Using SIESTA 5.4.2 with WC, a series of runs is made to locate the biaxial strain in the (010) plane at which the band gap of KTaCu2Se4 (Ama2) matches 1.801 eV to within 0.010 eV. The geometries used here are not relaxed with the same method as the properties. They come from an earlier relaxation with r2SCAN. Only the settings -2, -1, 0, +1 and +2 % are available for these runs.

The first run, at 0 %, gives 1.706 eV. That is too low, but which way to go is not yet known from one run. A trial at +1 % gives 1.768 eV.

On a linear estimate from the two most recent runs, the target lies near +1.5 %. A run at +2 %, the nearest available setting, gives 1.807 eV. This is within tolerance of the target, so the search ends here.